Finding the share of Pt replaced by Pd that gives CoNiPt2 (Cmmm) a chosen formation energy

Using PBEsol in VASP, we search for the share of Pt replaced by Pd at which the formation energy of CoNiPt2 (Cmmm) comes to 0.037 eV/atom, allowing a deviation of 0.008 eV/atom. The setting must come from the list 0, 25, 50, 75 and 100 %, as these are the only values at which a run is possible.

The first run, at 0 %, gives -0.085 eV/atom. The search begins at one end of the available settings. The result lies below the target, which points the search inward. The run with 25 % follows and gives -0.054 eV/atom. The last two runs, joined by a straight line, point to roughly 98 %. We choose 100 %, the nearest available setting, and find 0.058 eV/atom. Drawing a straight line through the last two results, we expect the target at about 86 %. The nearest setting we can use is 75 %, which yields 0.017 eV/atom. Both 75 % and 100 %, two adjacent settings, miss the tolerance, although their results enclose the target 0.037 eV/atom. The best available choice is 75 %, with 0.017 eV/atom. Linear interpolation between the two results gives about 87 % as the point where the target lies.